The share of Ga replaced by Al required for a set band gap in Ga3Sb2As (I-4m2)

Which share of Ga replaced by Al gives Ga3Sb2As (I-4m2) a band gap of 0.18 eV, to within 0.04 eV? Calculations with LDA in VASP are used to find out. Consider only 0, 16.7, 50, 83.3 and 100 %, since runs at any other setting are not possible here.

The first run, at 50 %, gives 0.50 eV.

The result exceeds the target. With only one run the direction is unknown, so we calculate at 0 % as well and obtain 0.00 eV.

A linear estimate based on the last two runs gives about 18 %. At 16.7 %, the nearest available setting, the result is 0.19 eV.

This meets the target of 0.18 eV within the tolerance. The search ends after three runs.

All runs are tabulated below in the order performed.

```
share replaced (%)  band gap (eV)
50                           0.50
0                            0.00
16.7                         0.19
```